To find a crystal with an electron affinity of 4.81 eV (within 0.05 eV) among 9 sheets that contain selenium, I ran vdW-DF-cx calculations in SIESTA, one candidate after another.

For each candidate, the band gap is known from earlier work, and I've listed it below.

```
candidate                     form  band gap (eV)
Ge2SeS                single layer           1.32
GaInSe2                   2 layers           1.04
Bi2TeSe2      parallel, Se over Se           0.96
InSe                      3 layers           0.77
MgIn2Se4                  2 layers           0.48
GeSnSe4               single layer           0.29
GaSe       turned 180°, Se over Ga           1.51
GeSe                  single layer           1.25
MoTeSe                    4 layers           0.49
```

Among sheets that contain selenium, a larger band gap usually goes with a smaller electron affinity, at least in earlier results. That steered which candidates I picked.

MoTeSe was calculated first and gave an electron affinity of 3.74 eV.

Too low, so I moved to a crystal with a smaller band gap, namely GeSnSe4 (0.29 eV), which gave 5.66 eV.

Fitting a straight line to the last two results gives a band gap of 0.38 eV or so for the target. Among the rest, MgIn2Se4 is closest at 0.48 eV, and its value came to 4.78 eV.

So this is the crystal in question, and the search ended after three runs.